The aim is to find the pressure at which the lattice parameter a of H2C4SN (P2_1/c) reaches 3.64 Å within 0.03 Å. Each run uses HSE06+D3 in VASP 6.6.1. Only the settings 0, 1.5, 3, 4.5 and 6 GPa are available for calculation.

Run 1 is at 0 GPa and gives 3.99 Å. The last result was too high. The relevant physical fact is that pressure usually shortens the lattice parameters. Accordingly, 1.5 GPa was chosen next. This run gave 3.75 Å.

A larger step in the same direction is needed. The run at 3 GPa gives 3.63 Å. The deviation from 3.64 Å is within the tolerance. In total, the search took three runs. Interpolation between the runs puts exactly 3.64 Å at about 2.87 GPa.